Dependence of the band gap of Ag3AsS3 (R3c) on strain along [0001] under uniaxial stress

For Ag3AsS3 (R3c), the strain along [0001] under uniaxial stress is sought at which the band gap equals 0.822 eV, with a tolerance of 0.004 eV. The values are obtained from calculations with PBEsol in Quantum ESPRESSO 7.5. Calculations can be performed only at the following settings: -3, -1.5, 0, +1.5 and +3 %.

At −3 %, the first run produces a value of 0.842 eV. A result above the target at the outermost setting leaves only one direction open for the search. The calculation proceeds to −1.5 %, which gives 0.825 eV. The result is therefore close enough to the target of 0.822 eV, and the search ends after two runs.